Calculations at the vdW-DF level in SIESTA 5.4.2 are used here to find at which biaxial strain in the (001) plane the volume per atom of TiNbAl2Ru4 (P4/mmm) equals 15.16 Å³, within 0.04 Å³. At present, the calculations can be carried out at -2, -1, 0, +1 and +2 % only.

A first run at +2 % comes out at 15.36 Å³. So far the result is too high. It is known that stretching a crystal usually gives it more volume. Following this, the search moves to 0 % and obtains 14.99 Å³. Using a straight line through the two latest results gives about +0.9 %, and the run at +1 %, the nearest setting, gives 15.17 Å³. With this result inside the tolerance, no further runs are needed.